Screening crystals that contain tin by band gap

Among 12 crystals that contain tin, which one reaches a band gap of 0.835 eV within 0.060 eV? The band gap is calculated for a single candidate at a time, using PBEsol in GPAW 26.7.0 with local orbitals. We took the crystal structures as relaxed beforehand with HSE06.

The mean atomic mass of each candidate is already known and is listed below.

| candidate | structure | mean atomic mass (u) |
|---|---|---|
| ZnSnP2 | I-42d | 62 |
| ZnIn2SnP4 | I-42m | 67 |
| SiSn6O8 | F-43m | 58 |
| ZnIn2SnP4 | Amm2 | 67 |
| Si2SnO6 | C222 | 30 |
| ZnSnAs2 | I-42d | 83 |
| Zn2Cu4GeSnSe8 | C2 | 76 |
| ZnSnAsP | I2_12_12_1 | 72 |
| ZnIn2SnP4 | Pmm2 | 67 |
| Cu2ZnSnS4 | I-4 | 55 |
| ZnSnAsP | P-4 | 72 |
| MgSn2SeS2 | I4/mmm | 67 |

For crystals that contain tin, earlier results suggest that the band gap is mostly smaller where the mean atomic mass is higher. We let this guide the search.

We start with SiSn6O8, which gives 1.477 eV. Too high, so we move to a higher mean atomic mass and try ZnIn2SnP4 (Amm2) (67 u). Its result is 0.000 eV. From the last two results, a straight line reaches the target at a mean atomic mass of about 62 u. We take ZnSnP2 (62 u), the nearest remaining candidate, and get 0.805 eV. This is the crystal we were looking for, and the search ends here.